At which biaxial strain in the (001) plane does the band gap of NaLaZr2O6 (I-42m) come to 3.75 eV, within 0.02 eV? Calculations with PBE in VASP 6.6.1 answer the question. The data set contains runs at -3, -1.5, 0, +1.5 and +3 % only.

Starting at 0 %, the calculation gives 3.67 eV. Since the value is too low and one run gives no direction, the next run goes to +3 %. It returns 3.51 eV. A linear estimate from the last two runs puts the target near -1.5 %. We run at -1.5 %, the closest setting available, and obtain 3.74 eV. With this result inside the tolerance, the search is complete.